Task: find which of 15 crystals that contain yttrium has a band gap of 4.479 eV, within 0.200 eV. The band gap is calculated for one candidate at a time with r2SCAN in GPAW 26.7.0. The following table gives the mean atomic mass of every candidate, known in advance.

| candidate | structure | mean atomic mass (u) |
|---|---|---|
| Sr2YSbO6 | Fm-3m | 48 |
| La2YScO6 | P-3m1 | 51 |
| YTe | WC type | 108 |
| Y4HfGe3O14 | R-3m | 44 |
| LuYRu6C4 | P6/mmm | 77 |
| LaYP2 | P4/mmm | 72 |
| YCl3 | P6_3/m | 49 |
| Y2O3 | Pn-3m | 45 |
| Y3InPN3 | P4/mmm | 57 |
| YRu3Si2 | P6/mmm | 75 |
| Y3Sc2AlN6 | Cm | 39 |
| YInCu2 | Heusler | 83 |
| Y2ZnSe4 | spinel | 80 |
| LaYH2O4 | Pm | 37 |
| Y2O3 | P-3m1 | 45 |

In earlier results on crystals that contain yttrium, mean atomic masses and band gaps mostly move in opposite directions, a higher mean atomic mass going with a smaller band gap. The search relies on this.

First, YInCu2 is calculated. Its band gap is 0.000 eV. Since the value is too low, the next candidate is Y3Sc2AlN6, whose mean atomic mass is lower (39 u). Result: 0.729 eV. Too low. A candidate with a lower mean atomic mass is next, LaYH2O4 (37 u), which gives 4.461 eV. This crystal is the match, found after three runs.